We have 15 crystals that contain oxygen. We want one with a density of 10.68 g/cm³, give or take 0.20 g/cm³. Each candidate is calculated separately with PW91 in SIESTA.

Before starting, look at the mean atomic mass. The table gives it for all candidates.

| candidate | mean atomic mass (u) |
|---|---|
| WClO2 (P4/mmm) | 62.82 |
| IrWO4 (Cmmm) | 73.34 |
| MgZnO2 (Cmmm) | 30.42 |
| ScInO3 (R3c) | 41.55 |
| VInAg2O5 (P4mm) | 51.28 |
| SnPbO3 (cubic perovskite) | 74.78 |
| MoPbO3 (cubic perovskite) | 70.23 |
| Mg6ZnO7 (R-3m) | 23.09 |
| LiTaO3 (R-3c) | 47.18 |
| AlBiO3 (R-3c) | 56.79 |
| TaNbP2O10 (P4mm) | 35.41 |
| BaMoO3 (cubic perovskite) | 56.26 |
| ZrHfO4 (Cmmm) | 55.62 |
| LaMg2TaO6 (R-3) | 46.45 |
| Ba2ZrHfO6 (P4/mmm) | 64.04 |

Here is a useful pattern from earlier results. Among crystals that contain oxygen, the density is mostly higher when the mean atomic mass is higher. This guides the search. First we calculate VInAg2O5. The result is 6.17 g/cm³. This result is too low. So we pick a crystal with a higher mean atomic mass. We choose IrWO4, whose mean atomic mass is 73.34 u. It gives 10.81 g/cm³. That is a match. The crystal meets the target of 10.68 g/cm³, and the search ends after two runs.